**Determination of the pressure at which Cu3Pt (Cu3Au type) attains a target volume per atom**

The question addressed was at which pressure the volume per atom of Cu3Pt (Cu3Au type) attains 12.260 Å³, within 0.010 Å³. It was answered by PBEsol calculations performed with VASP. Runs are available at 0, 1.5, 3 and 4.5 GPa only.

Initially, 0 GPa was used, and 12.351 Å³ was obtained.
A value that is too high has been obtained up to this point. Since pressure lowers the volume per atom, the setting 1.5 GPa is selected next, and the result is 12.261 Å³.
The tolerance is met, and the search is concluded with two runs in total.